Target: a band gap of 3.763 eV, within 0.200 eV, among 12 crystals of four elements. Each candidate is calculated separately with HSE03 in VASP. These runs start from structures that r2SCAN+D3(BJ) had already relaxed.

Known mean atomic mass for all candidates:

| candidate | structure | mean atomic mass (u) |
|---|---|---|
| Sb2TeSeS | R3m | 96.43 |
| WSnSeS3 | P3m1 | 79.62 |
| K2CaH2Br2 | P4/mmm | 40.01 |
| BiSb3Te3Se3 | R3m | 119.40 |
| ZrHf2Te5S | Cm | 124.25 |
| Ta2W2TeSe7 | Pm | 117.50 |
| Mo4TeSe4S3 | P3m1 | 76.96 |
| ZrHf2Se5S | Cm | 97.24 |
| TiSn2Se5S | P3m1 | 79.13 |
| K2SrH2Br2 | P4/mmm | 46.81 |
| BiSb3Te5Se | R3m | 129.12 |
| InSbTe2Se | R3m | 114.15 |

Guide for the choice: in earlier results for crystals of four elements, those with a higher mean atomic mass mostly have a smaller band gap. Candidate 1 is WSnSeS3, with a band gap of 0.240 eV. That's too low, so next is a crystal with a lower mean atomic mass: K2CaH2Br2, at 40.01 u. It gives 4.495 eV. A linear estimate from the two most recent results suggests a mean atomic mass of approximately 46.82 u. The nearest remaining candidate is K2SrH2Br2, with 46.81 u, which yields 3.793 eV. That is the one. Finished after three runs.